Pressure and the minimum optical phonon frequency of BaSnO3 (cubic perovskite): locating a target value

We want the minimum optical phonon frequency of BaSnO3 (cubic perovskite) to be 130.6 cm⁻¹, within 2.0 cm⁻¹. The question is which pressure gives this. Calculations with PBE in VASP answer it. A calculation is possible at 0, 5, 10 and 20 GPa, but at no other setting.

Start with 0 GPa. The calculation returns 113.8 cm⁻¹. Step 2. The value from the first run is too low. That run used an end setting, so all remaining settings lie on one side of it. We take 5 GPa next. The result is 126.4 cm⁻¹. This is closer, but the target is not yet reached. We go further, to 10 GPa. There we get 136.6 cm⁻¹. The search ends without a match. The results for 5 GPa and 10 GPa lie on either side of 130.6 cm⁻¹. Both miss the tolerance. We report 5 GPa, which comes closest with 126.4 cm⁻¹. Drawing a straight line between the two results gives about 7.1 GPa for the target.